Our goal is to find, among 8 crystals of three elements, a crystal with a density of states near the Fermi level of 0.604 states/eV per atom, to within 0.005 states/eV per atom. The density of states near the Fermi level is calculated with WC in Quantum ESPRESSO 7.5, one candidate at a time. The crystal structures were relaxed beforehand with rev-vdW-DF2, and these calculations start from those structures. The table below gives the mean atomic mass of each candidate, which we know in advance.

| candidate | structure | mean atomic mass (u) |
|---|---|---|
| GePb4C5 | R3m | 96.15 |
| ZrWTe4 | P2/m | 130.91 |
| ZrWSe4 | P2/m | 98.49 |
| PdMoTe4 | P-3m1 | 118.80 |
| ReMoTe4 | P-6m2 | 132.09 |
| HfVTe4 | P2/m | 123.31 |
| HfWTe4 | P2/m | 145.46 |
| ReMoTe4 | R3m | 132.09 |

Earlier results for crystals of three elements show that those with a higher mean atomic mass mostly have a higher density of states near the Fermi level, and we use this to guide the choice. We begin with GePb4C5. The calculation gives 0.287 states/eV per atom. This is below the target. The next crystal is ReMoTe4 (P-6m2), whose mean atomic mass of 132.09 u is higher. It gives 0.602 states/eV per atom. That matches the target of 0.604 states/eV per atom, and we can stop after two runs.